The question is which of 12 crystals that contain indium has a density of 6.11 g/cm³, within 0.10 g/cm³. The density is calculated for one candidate at a time, with WC in SIESTA.

The mean atomic mass of all candidates is already available. It is listed below.

| candidate | structure | mean atomic mass (u) |
|---|---|---|
| InCuO2 | R-3m | 53 |
| GaIn3As3N | Pmm2 | 82 |
| GaInBi2O6 | P-6m2 | 70 |
| Sc5InN6 | C2/m | 35 |
| AlInSbN | P3m1 | 69 |
| Li2InPd | F-43m | 59 |
| YInN2 | R3m | 58 |
| Al2Ga3InAs2N4 | Cm | 49 |
| YAl2InO6 | Cm | 35 |
| GaIn5Sb4AsP | Cm | 103 |
| In4Bi3Sb | Pmma | 151 |
| NaIn3 | Cu3Au type | 92 |

For crystals that contain indium, earlier results link mean atomic mass and density. When the mean atomic mass is higher, the density is mostly higher as well. This guides the search.

The first candidate is YInN2. Its density comes out at 5.68 g/cm³. The value is too low. We therefore choose a crystal with a higher mean atomic mass. That crystal is GaInBi2O6, with 70 u. It gives 7.90 g/cm³. A straight line through the last two results puts the target at a mean atomic mass of about 60 u. Among the remaining candidates, Li2InPd comes nearest, at 59 u. It gives 6.07 g/cm³. This crystal meets the target within the tolerance. No further candidates are needed.